Using LDA in VASP 6.6.1, we calculate the change in volume per atom of 10 point defects in crystals that contain arsenic one at a time until one comes to -1.211 %, within 0.200 %.

We already have the distance to the site's neighbours for each candidate from previous calculations:

| candidate | crystal structure | defect | mean distance to neighbours (Å) |
|---|---|---|---|
| Al3AsP2 | I-4m2 | Ge-doped, cell of 30 atoms | 2.377 |
| GaAlAs2 | R3m | Ge-doped, cell of 28 atoms | 2.410 |
| Al2InAsP2 | P3m1 | 12.5% Se | 2.604 |
| TaNbAsP | Imm2 | 20% Ti | 2.518 |
| ScAl2InAs4 | P3m1 | 25% Hg | 2.594 |
| GaIn5As3N3 | P31m | 20% Ge | 2.422 |
| Al4AsP3 | Amm2 | C-doped, −1.2% biaxial strain in the (001) plane, cell of 32 atoms | 1.975 |
| In2Pt10AsP | Pmmm | 10% Ga | 2.797 |
| Al3As2P | I-4m2 | N-doped, cell of 30 atoms | 1.978 |
| Ga4AsN3 | P3m1 | Ge-doped, cell of 32 atoms | 2.329 |

The choice is guided by what earlier results show for point defects in crystals that contain arsenic, namely that a larger distance to the site's neighbours mostly comes with a larger change in volume per atom.

We start with In2Pt10AsP with 10% Ga, whose change in volume per atom comes out as 1.130 %.

The value exceeds the target, so we turn to a crystal with a smaller distance to the site's neighbours. For GaIn5As3N3 with 20% Ge, at 2.422 Å, the result is -1.169 %.

So this crystal is the answer, matching -1.211 % closely enough.